The task is to find, among 14 crystals that contain gallium, a crystal whose volume per atom is 15.50 Å³ within 0.70 Å³. Each candidate is calculated in turn with PET-OMAD-S, using UPET 0.3.1. We start from the following table, which gives the known mean atomic mass of each candidate.

```json
[
  {"candidate": "Al2Ga3SbN6", "structure": "P3m1", "mean atomic mass (u)": 39},
  {"candidate": "GaAlN2", "structure": "P4/mmm", "mean atomic mass (u)": 31},
  {"candidate": "Nb3V3GaGe", "structure": "R3", "mean atomic mass (u)": 72},
  {"candidate": "Al2GaSb3", "structure": "P3m1", "mean atomic mass (u)": 81},
  {"candidate": "GaCN2", "structure": "P6_3/mmc", "mean atomic mass (u)": 27},
  {"candidate": "Ga2InAs2N", "structure": "P3m1", "mean atomic mass (u)": 70},
  {"candidate": "GaPd2", "structure": "Pnma", "mean atomic mass (u)": 94},
  {"candidate": "Ga2In2AsN3", "structure": "Fmm2", "mean atomic mass (u)": 61},
  {"candidate": "Al3GaSb4", "structure": "Pm", "mean atomic mass (u)": 80},
  {"candidate": "Ga4Te3Se3", "structure": "C2", "mean atomic mass (u)": 90},
  {"candidate": "AlGaInBiSb4", "structure": "Ama2", "mean atomic mass (u)": 113},
  {"candidate": "Ga9Pb", "structure": "C2", "mean atomic mass (u)": 83},
  {"candidate": "Ga2InN3", "structure": "Cm", "mean atomic mass (u)": 49},
  {"candidate": "GaAs", "structure": "zinc blende", "mean atomic mass (u)": 72}
]
```

For crystals that contain gallium, earlier results indicate that the volume per atom is mostly larger where the mean atomic mass is higher. We let this steer the search. We begin with Ga9Pb, and its volume per atom is found to be 19.39 Å³. That is too high, so we turn to a crystal with a lower mean atomic mass: Nb3V3GaGe, whose mean atomic mass is 72 u. It gives 14.94 Å³. This crystal is therefore the one we wanted, found after two runs.